One at a time, 10 point defects in crystals that contain aluminium are calculated with PET-MAD-S 1.6 in UPET 0.3.1 until one has a defect formation energy of 0.92 eV, within 0.20 eV.

Values of maximum shift of a host atom for the candidates come from earlier calculations and are given below.

| candidate | crystal structure | defect | max. shift of a host atom (Å) |
|---|---|---|---|
| Al5In2Sb6As | Cm | In-on-Sb antisite (site 5 of 6), cell of 28 atoms | 0.117 |
| Ba3Al2Si2 | Immm | Al-on-Si antisite, cell of 35 atoms | 0.069 |
| AlGaPN | Pmm2 | Ga-on-Al antisite, cell of 32 atoms | 0.042 |
| Al3Ga2In2P7 | I-4m2 | In-on-Ga antisite, cell of 28 atoms | 0.142 |
| Al2GaAs3 | Imm2 | Al interstitial, cell of 31 atoms | 0.214 |
| Al2Ga4Sb3P3 | P-4m2 | P vacancy (next to 2 Al and 2 Ga), cell of 23 atoms | 1.090 |
| AlInSbP | R3m | Al-on-Sb antisite, cell of 28 atoms | 0.377 |
| Al2GaIn3Sb6 | Cm | Sb vacancy (site 6 of 6), cell of 35 atoms | 3.096 |
| Al2Ga9InN12 | Cm | Al-on-Ga antisite (site 4 of 6), cell of 24 atoms | 0.056 |
| Al2CuRu | P4/mmm | Ru-on-Cu antisite, cell of 32 atoms | 0.126 |

Earlier results for point defects in crystals that contain aluminium show that those with a larger maximum shift of a host atom mostly have a higher defect formation energy. This guides the choice here, though the rule is drawn from point defects in crystals that contain aluminium only.

The In-on-Sb antisite in Al5In2Sb6As is calculated first and gives 2.18 eV.

Too high. The next candidate should have a smaller maximum shift of a host atom, so the Ga-on-Al antisite in AlGaPN (0.042 Å) is tried. It gives 1.08 eV.

This crystal is the one sought. The search is complete after two runs.